Which of 12 crystals that contain germanium comes to a mean nearest-neighbour distance of 2.51 Å, give or take 0.03 Å? To find out, SevenNet-0 calculations in SevenNet are run for one candidate at a time.

Already known for all of them, the mean atomic mass is shown in the following table.

| candidate | structure | mean atomic mass (u) |
|---|---|---|
| SiGe | P6_3mc | 50.4 |
| HfTi2GeO8 | Pm | 39.6 |
| NiPdSiGe | Pm | 66.5 |
| Mg2SiGeO6 | Cc | 24.5 |
| CuGeP2 | Ama2 | 49.5 |
| SiGeSn2O8 | Cmmm | 38.8 |
| ZrTiGe2O6 | Fm-3m | 38.0 |
| Fe6Ge2B | P-62m | 54.6 |
| SiGe4SnN8 | P1 | 39.2 |
| Ti4NiPt3Ge4 | P-43m | 93.8 |
| TiSiGe | C2/c | 49.5 |
| Ge3As4 | I-43d | 73.9 |

Earlier results for crystals that contain germanium point to a tendency for the mean nearest-neighbour distance to be larger when the mean atomic mass is higher, and the search makes use of this.

The calculation for SiGe, the first candidate, yields a mean nearest-neighbour distance of 2.41 Å. Since the result lies below the target, the next candidate should have a higher mean atomic mass. The crystal NiPdSiGe, with 66.5 u, gives 2.40 Å. For NiPdSiGe the result departed from the target against expectation, showing that the mean atomic mass is only part of the picture. The search carries on from here. Since the result lies below the target, the next candidate should have a higher mean atomic mass. The crystal Ge3As4, with 73.9 u, gives 2.49 Å. This meets the target of 2.51 Å within the tolerance, so this crystal is the match, after three runs.